## Which of the crystals that contain tantalum has the wanted density

Out of 12 crystals that contain tantalum, I wanted one whose density came to 15.056 g/cm³ within 0.300 g/cm³. I ran PBEsol calculations in VASP 6.6.1, one candidate after another.

For every candidate the mean atomic mass was already available, as listed below.

| candidate | structure | mean atomic mass (u) |
|---|---|---|
| TaNbW5Mo | R3m | 161.1 |
| Hf3Ta5N8 | Amm2 | 97.0 |
| HfTa2NbN4 | P-6m2 | 86.2 |
| TaAs | NiAs type | 127.9 |
| MgTa3 | Pm-3n | 141.8 |
| LuYTaNbO8 | P2 | 55.5 |
| Ta2Nb2VMoN6 | P-6 | 64.9 |
| TaNb2P3 | P-3m1 | 76.6 |
| ZrTaV2Si4 | Pmm2 | 60.8 |
| TaPd | P4/mmm | 143.7 |
| TaNbC2 | Pmm2 | 74.5 |
| Ta2NbWO6 | Cm | 73.5 |

Among crystals that contain tantalum, earlier results showed mean atomic mass and density mostly rising together: a higher mean atomic mass usually meant a higher density. This guided the choice.

My first pick was HfTa2NbN4, with a result of 13.452 g/cm³.

The result fell short, so the next pick was Hf3Ta5N8, which has a higher mean atomic mass (97.0 u). That gave 14.989 g/cm³.

That was within the tolerance of the target, so this crystal was the one I was looking for.